At which strain along [11-20] under uniaxial stress does the transverse strain of Sn2TeS3 (R-3m) reach -0.452 %, within 0.050 %? You answer this with PET-OMAD-S calculations in UPET. You can run the calculation only at -2, -1, +1 and +2 %.

A first calculation at +1 % gives -0.225 %.
The current value is too high. From physics we know that a crystal that is stretched in one direction usually shrinks across it, so +2 % is the sensible next choice. It yields -0.475 %.
That meets the target within the tolerance. The search ends here, after two runs.